Calculations with PBE+D3 in SIESTA 5.4.2 search 17 crystals of space group R3m for a band gap of 5.9 eV, within 0.2 eV. One candidate is calculated at a time. Earlier calculations give the formation energy of each candidate. The table below lists them.

| candidate | formation energy (eV/atom) |
|---|---|
| In2AsP | -0.25 |
| MgSnN2 | -0.44 |
| RbClO3 | -0.95 |
| Sb2TeSeS | -0.26 |
| CdI2 | -0.95 |
| Mg3Al2O6 | -2.82 |
| Al7InP8 | -0.58 |
| Al2AsP | -0.56 |
| LiNO3 | -1.09 |
| SnPbSb2 | 0.12 |
| ZnIn2S4 | -0.70 |
| Mg5Te4Se | -0.93 |
| K4ZnAsP | -0.47 |
| CdHgTeS | -0.33 |
| MgZn4Te5 | -0.40 |
| MgZn4Se5 | -0.76 |
| BaCaCl2F2 | -3.44 |

Among crystals of space group R3m, a higher formation energy mostly goes with a smaller band gap, according to earlier results. The search made use of this. The first candidate is RbClO3. Its band gap is 4.7 eV. The result is below the target. So the next candidate has a lower formation energy: LiNO3, at -1.09 eV/atom. It gives 2.2 eV. The value for LiNO3 moved away from the target, against expectation. The formation energy is therefore not the whole story. The search goes on. Since the value is too low, the search moves to a lower formation energy and takes Mg3Al2O6 (-2.82 eV/atom), which yields 3.5 eV. The value is too low. The search moves to a lower formation energy. BaCaCl2F2, with -3.44 eV/atom, gives 6.0 eV. This is the crystal that was looked for. No further crystals were checked.